The question addressed here is which share of Ge replaced by C gives Ge (diamond) a mean nearest-neighbour distance of 1.725 Å, to within 0.050 Å. Runs are carried out with GFN1-xTB in tblite 0.8.0. It should be borne in mind that the workflow permits runs at 0, 25, 50, 75 and 100 % alone.

A first calculation at 25 % returns 2.230 Å.

This is above the target, and a single run does not show which way to move, so a second run is made at 0 %. It gives 2.511 Å.

Fitting a straight line to the last two results puts the target at roughly 70 %. The closest setting that can be used is 75 %, and it gives 1.715 Å.

This is within tolerance of the target, so the search ends here.